The aim is to find the biaxial strain in the (11-20) plane at which TiVC2 (R-3m) has an in-plane stress of 5.22 GPa, to within 1.00 GPa. The runs use PBE in VASP. Only the settings -2, -1, +1 and +2 % are available, so the search is limited to these values.

We start at -2 % and get -13.18 GPa. So far the result is too low. We know that more stretching needs more tensile stress, so the next run uses -1 %. It gives -6.38 GPa.

A linear estimate based on the last two runs gives +0.7 %. Next is +1 %, the closest available setting, with a result of 5.90 GPa. That result is close enough to the target of 5.22 GPa, and we stop after three runs.

For reference, here are all the runs from this search, in the order they were carried out:

| strain (%) | in-plane stress (GPa) |
|---|---|
| -2 | -13.18 |
| -1 | -6.38 |
| 1 | 5.90 |